Worked exercise: finding the shear strain between [0001] and [11-20] that gives SiS2 (CdI2 type) a chosen band gap

The band gap of SiS2 (CdI2 type) depends on the shear strain between [0001] and [11-20]. We look for the shear strain between [0001] and [11-20] at which it equals 2.22 eV, within 0.01 eV. All runs use r2SCANh in VASP 6.6.1. All crystal structures had been optimized with HSE06+D3 before the calculations. Runs are possible only at the settings 0, +2.25, +4.5 and +6.75 %.

Step 1: run at 0 %. The value is 2.31 eV. The first setting lies at the end of the range. Its value is too high. So the search continues on the one side that is left, with +4.5 %. This gives 2.25 eV. A straight line through the last two runs reaches the target at about +6.7 %. The nearest available setting is +6.75 %. It gives 2.22 eV. This lies within the tolerance, so we are done.

The next table summarizes the runs described so far. They are listed in the order in which they were carried out.

| strain (%) | band gap (eV) |
|---|---|
| 0 | 2.31 |
| 4.5 | 2.25 |
| 6.75 | 2.22 |